### The strain along [11-20] under uniaxial stress that gives FeNi (R-3m) a chosen uniaxial stress

The task is to find a strain along [11-20] under uniaxial stress for FeNi (R-3m). At that strain along [11-20] under uniaxial stress, the uniaxial stress should be -3.676 GPa, within 0.500 GPa. Calculations with PBEsol in VASP answer this. The settings at which a calculation may be performed are restricted to -2, -1, +1 and +2 %.

The search begins at -2 %. There the value is -5.001 GPa. So far the result was too low. It is known that more stretching needs more tensile stress. That pointed to -1 % as the next setting. The run gave -2.290 GPa. Here the search stops without success. The results for -2 % and -1 % lie on either side of -3.676 GPa. No setting sits between these two. Neither result falls within the tolerance. Of the two, -2 % is closer, giving -5.001 GPa. A linear estimate places the target near -1.5 %.